At which thickness of a film with (11-20) faces does the minimum direct gap of ZnCd2HgO4 (P3m1) come to 0.87 eV, within 0.04 eV? Calculations with vdW-DF2 in SIESTA give the answer. The atomic positions and cell shapes were taken from a prior relaxation with PBEsol. Results can be looked up for the settings 3.5, 5.2, 6.9 and 8.7 Å, but not for any intermediate setting.

A first calculation at 5.2 Å yields 1.06 eV.

This value is too high. With only one run we cannot tell in which direction to move, so we try 6.9 Å next and get 0.85 eV.

Since this is within the tolerance, the search is complete.